We search 13 crystals that contain arsenic for a crystal whose band gap is 0.537 eV to within 0.090 eV. Each candidate is calculated separately with PBEsol, using VASP.

Each candidate is listed with its mean atomic mass, which is known beforehand.

<table>
<tr><th>candidate</th><th>mean atomic mass (u)</th></tr>
<tr><td>ScPdAs (half-Heusler)</td><td>75.43</td></tr>
<tr><td>AuSbAsCl (R3m)</td><td>107.28</td></tr>
<tr><td>GaIn4As3N8 (P3m1)</td><td>54.11</td></tr>
<tr><td>B3AsN2 (I-4m2)</td><td>22.56</td></tr>
<tr><td>CaVAsO6 (Cm)</td><td>29.10</td></tr>
<tr><td>Al4As3P (Pc)</td><td>45.46</td></tr>
<tr><td>CdSnAsP (R3m)</td><td>84.25</td></tr>
<tr><td>Al4As3P (I-42m)</td><td>45.46</td></tr>
<tr><td>KLi2AsO4 (I-42m)</td><td>23.99</td></tr>
<tr><td>Zn2AsI (P-6m2)</td><td>83.15</td></tr>
<tr><td>In6As5P (Cm)</td><td>91.21</td></tr>
<tr><td>Al5As4P (Cm)</td><td>46.56</td></tr>
<tr><td>Al3Ga2As2P3 (Cm)</td><td>46.32</td></tr>
</table>

We can use a trend from earlier results for crystals that contain arsenic: those with a higher mean atomic mass mostly show a smaller band gap. First, CaVAsO6 is calculated, with a result of 2.235 eV. The value is too high. ScPdAs, whose mean atomic mass is higher at 75.43 u, comes next and gives 0.498 eV. This matches the target of 0.537 eV within the tolerance, so this crystal is the one we were looking for, found after two runs.